Density of crystals of space group C2/m that contain oxygen: locating a target value

Which of the 10 crystals of space group C2/m that contain oxygen has a density of 4.38 g/cm³, within 0.20 g/cm³, is found by calculating candidates in turn with PBE in VASP 6.6.1.

The candidates, with their known mean atomic mass:

```
candidate     mean atomic mass (u)
Hf3NbO8                         63
HfTa3O8                         71
SnPbO3                          75
ZnWO3                           59
Cu2As2O7                        35
LuInO3                          68
NaTi2BiO6                       42
Mn2Co4NiPdO8                    40
KLaPdO3                         55
NiSnBi2O8                       60
```

Earlier results for crystals of space group C2/m that contain oxygen show that those with a higher mean atomic mass mostly have a higher density. This guides the choice of the next candidate.

For NiSnBi2O8, the first candidate, the calculated density is 7.27 g/cm³. Too high. Next is a crystal with a lower mean atomic mass, namely Mn2Co4NiPdO8 (40 u), which gives 6.44 g/cm³. The last result is too high, so the next candidate has a lower mean atomic mass: Cu2As2O7, with 35 u. It gives 4.40 g/cm³. This is the crystal that was looked for. The search took three runs.